# Screening crystals of space group I4/mmm for a desired maximum zone-centre phonon frequency without LO shift

Calculations with PBE in CP2K are used to find, among 14 crystals of space group I4/mmm, a crystal with a maximum zone-centre phonon frequency without LO shift of 303 cm⁻¹, within 20 cm⁻¹. The candidates are treated one at a time. The following table lists the mean nearest-neighbour distance of the candidates, taken from earlier calculations.

```
candidate  mean nearest-neighbour distance (Å)
HfPd2                                   2.8052
YC2                                     1.6813
NbAs2                                   2.7850
Pd2Si                                   2.4891
YSc2GaN4                                2.1971
Zr2Pb3S7                                2.6337
HfSi2                                   2.6759
TaRe2                                   2.7362
ScCu2PS2                                2.4325
Zr2Pb3Se7                               2.7540
Ge3Se2S                                 2.7558
ZrSi2                                   2.6674
AlRe2                                   2.6407
Zr2Pb3O7                                2.2155
```

Among crystals of space group I4/mmm, a larger mean nearest-neighbour distance has generally been found to accompany a lower maximum zone-centre phonon frequency without LO shift in earlier results. The selection of candidates is guided accordingly.

As the first candidate, YSc2GaN4 is calculated, yielding a maximum zone-centre phonon frequency without LO shift of 507 cm⁻¹.

This value is too high, so a crystal with a larger mean nearest-neighbour distance is considered next: ScCu2PS2, whose mean nearest-neighbour distance is 2.4325 Å. It gives 326 cm⁻¹.

The straight line defined by the last two results reaches the target at a mean nearest-neighbour distance of approximately 2.4624 Å. The next calculation is therefore made for Pd2Si, whose mean nearest-neighbour distance of 2.4891 Å is closest, and gives 314 cm⁻¹.

This crystal is therefore the one that was sought, and the search ends after three runs.